We seek, among 16 crystals of four elements, a crystal whose maximum zone-centre phonon frequency without LO shift equals 744 cm⁻¹ to within 20 cm⁻¹. Each candidate is computed in turn with LDA in SIESTA. Earlier calculations give the volume per atom of each candidate, as listed below.

\begin{tabular}{lrr}
\hline
candidate & structure & volume per atom (Å³) \\
\hline
GaIn2Sb2As & Imm2 & 29.96 \\
BaSnSO6 & F-43m & 12.20 \\
PdPtTeSe & Pmm2 & 23.39 \\
Zr4CoIr3Sb4 & P-43m & 19.81 \\
Ag2HgSiTe4 & I-42m & 29.48 \\
ZnCdHgS3 & P3m1 & 22.07 \\
In4TeSe2S & R3m & 28.84 \\
BaBiClO2 & Cmcm & 20.84 \\
Cd2Sn2Se3S & R3m & 23.52 \\
AlGa3SbP3 & P3m1 & 21.96 \\
Cu2ZnSnS4 & I-4 & 19.00 \\
Sr2VAlO6 & Fm-3m & 10.60 \\
Cd4TeSe2S & P3m1 & 27.92 \\
GaInAsN & P3m1 & 18.57 \\
Al4NiCuIr2 & Cmmm & 12.55 \\
ZnCd2Hg2Se5 & Imm2 & 26.69 \\
\hline
\end{tabular}

The choice of candidates relies on a trend from earlier results for crystals of four elements: a larger volume per atom mostly goes with a lower maximum zone-centre phonon frequency without LO shift.

1. We begin with GaIn2Sb2As, obtaining 225 cm⁻¹.
2. Next is Al4NiCuIr2, whose volume per atom of 12.55 Å³ is smaller. Its result is 436 cm⁻¹.
3. Since the value is too low, Sr2VAlO6 is tried next, having a smaller volume per atom of 10.60 Å³. It yields 834 cm⁻¹.
4. The linear estimate for volume per atom is about 11.04 Å³. Of the remaining candidates, BaSnSO6 (12.20 Å³) is nearest and returns 743 cm⁻¹.

The result matches the target of 744 cm⁻¹, so this crystal is the one sought.